Target: a formation energy of -3.0266 eV/atom, within 0.1000 eV/atom, for one of 9 crystals that contain magnesium. Calculations are done one at a time with PBE in VASP.

Each candidate already has a calculated volume per atom. These are:

| candidate | structure | volume per atom (Å³) |
|---|---|---|
| MgZn3Te2S2 | P3m1 | 25.48 |
| MgIn3 | I4/mmm | 25.45 |
| MgAl2O4 | spinel | 9.72 |
| Ba2Ca2Li3MgZn4 | Pm | 25.69 |
| MgNb2O6 | Cmmm | 11.73 |
| MgPb2F6 | P-3m1 | 15.64 |
| Mg2Cd3TeSe4 | Cm | 29.90 |
| MgHgS2 | P4/mmm | 20.05 |
| MgZnSnO4 | Pmma | 12.04 |

For crystals that contain magnesium, earlier results link a larger volume per atom with a higher formation energy in most cases. Candidates are picked with this in mind.

Starting with MgZn3Te2S2, the formation energy comes out at -0.7331 eV/atom.

The result is above target. Next comes MgNb2O6, whose volume per atom is smaller at 11.73 Å³, and it gives -2.7123 eV/atom.

Since the value is too high, a crystal with a smaller volume per atom is chosen next. This is MgAl2O4, with 9.72 Å³, and it gives -2.9933 eV/atom.

It meets the target of -3.0266 eV/atom. This is the crystal sought.